We search 8 crystals of the CsCl type that contain manganese for one with a density of 7.43 g/cm³ within 0.05 g/cm³, calculating density with SevenNet-l3i5 in SevenNet for one candidate at a time.

Prior values of mean atomic mass for every candidate are given in the table below.

```
candidate,mean atomic mass (u)
MnAg,81.4
MnCd,83.7
MnAu,126.0
VMn,52.9
MnPd,80.7
MnSi,41.5
MnZn,60.2
MnNi,56.8
```

Previous results for crystals of the CsCl type that contain manganese establish a tendency for the density to be higher where the mean atomic mass is higher. The search makes use of this.

For MnAg, the first candidate, the calculated density is 8.22 g/cm³.

This is above the target, so the next candidate has a lower mean atomic mass: MnZn, with a mean atomic mass of 60.2 u. It gives 7.39 g/cm³.

This crystal is therefore identified as the one sought, and no further candidates are examined.